# Searching among crystals that contain selenium for a given Young's modulus

Which of 10 crystals that contain selenium has a Young's modulus of 53.1 GPa, to within 2.0 GPa? The Young's modulus is calculated with PET-MAD-S 1.6 in UPET, one candidate at a time. Earlier calculations have provided the volume per atom for every candidate. These are collected in the following table.

| candidate | volume per atom (Å³) |
|---|---|
| Li2ZnGeTe2Se2 (P1) | 26.476 |
| Cu2HgSiSe4 (I-42m) | 22.565 |
| MgCd5TeSe5 (Cm) | 29.372 |
| Ge2Sn2Te3Se (Cm) | 29.540 |
| Zn5TeSe2S2 (I-4m2) | 22.479 |
| Cd6Te5Se (P-3m1) | 27.306 |
| MgHg2TeSe2 (Immm) | 24.650 |
| Y2Nb2SeSN4 (P-6m2) | 15.295 |
| LiZnPSe4 (I-4) | 24.951 |
| SnPb3SeS3 (Pm-3m) | 27.027 |

We are guided by earlier results for crystals that contain selenium: within this group, a larger volume per atom mostly goes with a lower Young's modulus.

1. We begin with Cu2HgSiSe4, and its Young's modulus is found to be 66.7 GPa.
2. To bring the value down, we move to MgHg2TeSe2, whose volume per atom of 24.650 Å³ is larger. Its result is 53.3 GPa.

This is the crystal we were looking for, so the search ends here.